**Search for the pressure that gives Sr2TaBiO6 (Pmm2) a target mean nearest-neighbour distance**

The question is at which pressure the mean nearest-neighbour distance of Sr2TaBiO6 (Pmm2) reaches 2.076 Å, within 0.001 Å. Calculations with PET-OMAD-S+D3(BJ) in UPET answer it. No runs can be made at settings other than 0, 2, 4 and 6 GPa.

The first setting is 0 GPa. It yields 2.081 Å. The last result was too high. It follows from physics that pressure usually brings the atoms closer together. The search accordingly proceeds to 2 GPa. The run gives 2.076 Å. This lies within the tolerance. The search ends after two runs.